My question here is which of 9 crystals of space group Imm2 reaches a maximum zone-centre phonon frequency without LO shift of 351.8 cm⁻¹, with a tolerance of 10.0 cm⁻¹. I answered it by calculating candidates one after another with PBE in SIESTA.

The following table summarises the volume per atom of each candidate, taken from calculations carried out earlier.

| candidate | volume per atom (Å³) |
|---|---|
| Sr2Ca2Bi2O | 29.933 |
| Si5Sn | 22.982 |
| AlIn2N3 | 14.230 |
| Sr2Ca2Sb2O | 28.777 |
| Al2GaSb2As | 28.273 |
| ScNbFe2Mo2 | 15.415 |
| CdHg2Te2S | 33.159 |
| NaNO2 | 13.978 |
| Mg3TeSeS | 28.355 |

Among crystals of space group Imm2, a larger volume per atom has mostly gone together with a lower maximum zone-centre phonon frequency without LO shift in earlier results, and I let this guide my choice.

A first calculation, for AlIn2N3, gives 657.6 cm⁻¹. The result is above the target. Moving to a larger volume per atom, I took Si5Sn, at 22.982 Å³, which gives 494.1 cm⁻¹. The straight line through the previous two points meets the target at a volume per atom near 30.599 Å³. I chose Sr2Ca2Bi2O, at 29.933 Å³, as the nearest remaining candidate and found 324.3 cm⁻¹. On a linear estimate, the target corresponds to a volume per atom of about 28.807 Å³. Among the candidates not yet tried, Sr2Ca2Sb2O is closest with 28.777 Å³. Its result is 345.0 cm⁻¹. That matches the target of 351.8 cm⁻¹, and the search among the crystals is complete.